At what pressure does TaNbN2 (Pmm2) reach a density of 12.211 g/cm³, to within 0.020 g/cm³? To find out, we run LDA calculations in GPAW at several settings. Only the following settings are available for runs: 0, 5, 10 and 15 GPa.

The first run, at 10 GPa, gives 12.377 g/cm³. The result so far is too high. Since pressure raises the density, the next run moves to 0 GPa, which gives 12.062 g/cm³. A straight line through the last two runs reaches the target at about 4.7 GPa. The nearest available setting is 5 GPa, which gives 12.222 g/cm³. This is within the tolerance of the target, so the search stops here.